# Which biaxial strain in the (001) plane gives SiGe3O8 (C2) the wanted effective hole mass

Runs with LDA in VASP 6.6.1 were used to locate the biaxial strain in the (001) plane at which the effective hole mass of SiGe3O8 (C2) equals 2.525 mₑ to within 0.008 mₑ. Runs are restricted to the following settings: -1, 0, +1 and +2 %.

I started at 0 %, which gives 2.403 mₑ. The value is below the target. With a single point the direction is unknown, so I tried -1 % next, which gives 2.361 mₑ. This step took the value away from the target, so the next setting is +1 %, in the other direction. It gives 2.458 mₑ. The straight line through the two most recent points crosses the target at about +2.4 %. Running at +2 %, the nearest option, gives 2.525 mₑ. With 2.525 mₑ at +2 %, the target of 2.525 mₑ is met. The search took four runs.